## Determination of the pressure at which GaB5P2N4 (Cm) attains a specified volume per atom

For GaB5P2N4 (Cm), the pressure is to be found at which the volume per atom equals 11.8 Å³ within 0.1 Å³. Runs are made with LDA in CP2K 2026.2. The available settings are restricted to 0, 0.5, 1 and 2 GPa.

Starting at 0 GPa, the calculation yields 12.3 Å³. The current value being too high, the next setting is taken on the side indicated by the fact that pressure lowers the volume per atom. At 0.5 GPa, 12.0 Å³ is found. On a straight line through the last two results the target lies near 0.83 GPa. This is approximated by 1 GPa, which gives 11.7 Å³. Agreement with the target within the tolerance is reached, and the search is closed, three runs having been made.